Our aim is to find the biaxial strain in the (11-20) plane at which Ga2O3 (R-3c) has a density of 6.222 g/cm³, within 0.008 g/cm³. To this end we carry out a series of PET-OMat-S calculations in UPET 0.3.1. The calculations, however, can be carried out only at -1.5, -1, -0.5 and 0 %, so any answer has to come from among these settings.

Our first run is made at 0 % and returns 6.165 g/cm³.

To correct a value that is too low, we use the fact that stretching a crystal usually lowers its density. It points to -0.5 % as the next setting, for which we find 6.202 g/cm³.

If we draw a straight line through the last two results, it meets the target at roughly -0.77 %. We therefore run at -1 %, the closest setting available, and obtain 6.241 g/cm³.

The target of 6.222 g/cm³ falls between the results for -1 % and -0.5 %, two adjacent settings, and neither is close enough to count. We therefore report the closer one, -1 %, with 6.241 g/cm³, and note that a linear estimate puts the target at about -0.76 %.